## Screening crystals of space group R-3m that contain oxygen for a target mean nearest-neighbour distance

Which of 12 crystals of space group R-3m that contain oxygen has a mean nearest-neighbour distance of 1.896 Å, within 0.020 Å? The mean nearest-neighbour distance is calculated with PBEsol in VASP 6.6.1, one candidate at a time.

The following table gives the known mean atomic mass for each candidate.

```
candidate,mean atomic mass (u)
Pb3P2O8,62.4
K2CaC2O6,21.7
Sc2O3,27.6
Mg3Cd2O5,37.8
LuAgO2,78.7
Zn3CdO4,46.6
VOF,28.6
Ca2MgP2O8,22.6
Ga2CO,41.9
NaFeO2,27.7
Sn2SeO3,60.7
Cs2Ge2O3,65.6
```

Earlier results for crystals of space group R-3m that contain oxygen show that those with a higher mean atomic mass mostly have a larger mean nearest-neighbour distance. This guides the choice.

1. First, Sn2SeO3 is calculated. The result is 2.208 Å.
2. Too high. A lower mean atomic mass should help, so the next candidate is VOF, with a mean atomic mass of 28.6 u. It gives 2.060 Å.
3. Since the value is too high, we choose K2CaC2O6, whose mean atomic mass is lower, at 21.7 u. Its result is 1.665 Å.
4. A straight line through the last two results puts the target at a mean atomic mass of about 25.7 u. Among the remaining candidates, Sc2O3 comes nearest, with 27.6 u, and gives 1.897 Å.

Since this result lies within the tolerance, this crystal is the one sought.